**Screening crystals that contain gold for a target minimum optical phonon frequency**

Goal: among 12 crystals that contain gold, find one with a minimum optical phonon frequency of 76.95 cm⁻¹ within 4.00 cm⁻¹. The minimum optical phonon frequency is computed with PBE in the unnamed code for one candidate after another.

From earlier calculations I already have the bulk modulus of every candidate. They are listed here.

| candidate | bulk modulus (GPa) |
|---|---|
| AuB3O6 (C2) | 88 |
| Ni2AuSn (Heusler) | 147 |
| InAuSn2 (P-3m1) | 40 |
| CuAuSn2 (P-6m2) | 75 |
| CuAuSnBi (P3m1) | 73 |
| MgAlAu2 (P6_3/mmc) | 100 |
| AgAuPd2 (C2/m) | 141 |
| MgAu2SiS4 (Pmn2_1) | 12 |
| Ba2AuPtAs2 (P-6m2) | 58 |
| In4Au (I4/mmm) | 40 |
| VAu3Se3S (R3m) | 32 |
| AuRhSn2 (P-3m1) | 103 |

Earlier results for crystals that contain gold show that those with a higher bulk modulus mostly have a higher minimum optical phonon frequency. I used this to guide the choice.

The first candidate is Ba2AuPtAs2, with a minimum optical phonon frequency of 45.63 cm⁻¹.

Since the result is below the target, I picked a crystal with a higher bulk modulus: MgAlAu2, at 100 GPa. It gives 38.46 cm⁻¹.

The rule of thumb fails for MgAlAu2, whose result is further from the target. I note that bulk modulus is not decisive and go on. Since the result is below the target, I picked a crystal with a higher bulk modulus: Ni2AuSn, at 147 GPa. It gives 125.19 cm⁻¹.

The value lies above the target, which points to a lower bulk modulus. The next candidate is AuRhSn2, with 103 GPa, and it yields 75.62 cm⁻¹.

This crystal meets the criterion, so I stopped after four runs.